The aim is to find the biaxial strain in the (0001) plane that brings the effective electron mass of LaYAl2O6 (R32) to 1.14 mₑ within 0.01 mₑ, using PBE calculations performed in VASP 6.6.1. The available runs are restricted to the settings -2.4, -1.6, -0.8 and 0 %.

The search starts at 0 %, where the result is 1.31 mₑ. Because the initial run was made at the extreme setting and its value was too high, the search could continue in one direction only. At -1.6 % the value is 1.19 mₑ. A linear estimate from the last two runs places the target near -2.27 %. The closest setting available, -2.4 %, yields 1.14 mₑ. This meets the target: at -2.4 %, the result is 1.14 mₑ.

For reference, the complete sequence of runs is tabulated below.

```
strain (%)  electron mass (mₑ)
0                         1.31
-1.6                      1.19
-2.4                      1.14
```